For Al2O3 (C2/m), the biaxial strain in the (001) plane is sought at which the minimum direct gap amounts to 4.657 eV, with a tolerance of 0.030 eV. Calculations with PBEsol in VASP 6.6.1 serve to find it. The settings open to calculation are restricted to 0, +1, +2 and +3 %.

At 0 %, the first run yields 4.827 eV.

The first run was made at the outermost setting available, and the value it gave lies above the target. Only settings on one side therefore remain, and the next run is made at +1 %, which gives 4.651 eV.

The tolerance is thereby met, and no further runs are needed.